**Search over biaxial strain in the (001) plane for the minimum direct gap of MgGeO3 (C2/m)**

MgGeO3 (C2/m): the biaxial strain in the (001) plane that gives a minimum direct gap of 2.319 eV within 0.020 eV is sought. Each run uses PBE in CP2K 2026.2. These calculations start from structures relaxed with PBEsol. The available settings are -3, -1.5, 0, +1.5 and +3 %, and no others can be run.

Starting at 0 %: 2.483 eV. The value is above target. To find the direction, a second run at -3 % gives 2.781 eV. A straight line through the last two runs reaches the target near +1.7 %. Nearest available setting +1.5 % gives 2.381 eV. Continuing past the last setting, +3 % gives 2.324 eV. At +3 % the result, 2.324 eV, meets the target of 2.319 eV.